Si2GeN4 (P2_1/m): adjusting the biaxial strain in the (001) plane to match a given mean nearest-neighbour distance

In this exercise we ask at which biaxial strain in the (001) plane the mean nearest-neighbour distance of Si2GeN4 (P2_1/m) reaches 1.7589 Å, within 0.0005 Å. We answer it with SevenNet-0 calculations in SevenNet. The available settings are limited to -1, 0, +1 and +2 %.

Our first try is at 0 %, and it comes out at 1.7557 Å.

The current value is too low, and stretching a crystal usually moves its atoms apart. Both together point to +1 % as the next setting. Running it gives 1.7592 Å.

That is within the tolerance of the target, so no further runs are needed.

Interpolated between the calculated points, the exact value of 1.7589 Å falls near +0.91 %.